For ZnO (zinc blende), the biaxial strain in the (111) plane is sought at which the band gap equals 0.43 eV within a tolerance of 0.01 eV. The calculations use PBE+D3 in CP2K. At settings other than 0, +1.5, +3 and +4.5 %, no runs could be done.

A first run is made at 0 %. It gives 0.64 eV. The value from the first run is too high, and that run used the extreme setting. Accordingly, the search continues on the one remaining side with +1.5 %, which gives 0.57 eV.

Drawing a straight line through the two most recent results gives an estimate of about +4.5 %. At the nearest available setting, +4.5 %, the value is 0.43 eV. This lies within the tolerance, and the search ends after three runs.